Tuning the mean nearest-neighbour distance of La3AlC (Pm-3m) through the biaxial strain in the (001) plane

The task was to set the biaxial strain in the (001) plane so that La3AlC (Pm-3m) had a mean nearest-neighbour distance of 2.7844 Å, within 0.0040 Å. Calculations with PBE in VASP 6.6.1 answered it. The available settings were -3, -1.5, 0, +1.5 and +3 %. No others could be used.

At -3 %, the first run gave 2.7567 Å. The current value was too low. The next step followed from the fact that stretching a crystal usually moves its atoms apart. We chose -1.5 %. It gave 2.7868 Å. The target was 2.7844 Å, and this result fell within the tolerance. The search ended. An interpolation between the runs placed exactly 2.7844 Å at about -1.62 %.